# Strain along [0001] under uniaxial stress and the density of ReSnSeS3 (P3m1)

For ReSnSeS3 (P3m1), the strain along [0001] under uniaxial stress is sought that gives a density of 6.52 g/cm³ to within 0.01 g/cm³. Each setting is evaluated with PBE+D3(BJ) in GPAW. Runs can be carried out at -1.2, 0, +1.2 and +2.4 %, and at no other settings.

The first run, at 0 %, gives 6.58 g/cm³. It is known that stretching a crystal usually lowers its density. With the current value too high, the search therefore continues at +1.2 %, where the result is 6.51 g/cm³. With this value inside the tolerance, no further runs are needed. Between the runs, interpolation gives about +1.03 % as the setting for exactly 6.52 g/cm³.